**Finding the biaxial strain in the (100) plane that gives Sr2CdFeO4 (I4/mmm) a chosen density**

Let me now determine at which biaxial strain in the (100) plane the density of Sr2CdFeO4 (I4/mmm) equals 6.16 g/cm³ to within 0.01 g/cm³. I calculate it with PBEsol, running SIESTA 5.4.2. Keep in mind that the only settings I am able to compute are -2.4, -1.6, -0.8 and 0 %.

To start, I take 0 % and get 6.01 g/cm³. I have a value that is too low. Because stretching a crystal usually lowers its density, the next setting to try is -0.8 %, and it yields 6.09 g/cm³. From a straight line through the two latest points I estimate about -1.50 %. So I run at -1.6 %, the nearest setting available, and find 6.16 g/cm³. The result lies within the tolerance of the target, so I am done after three runs.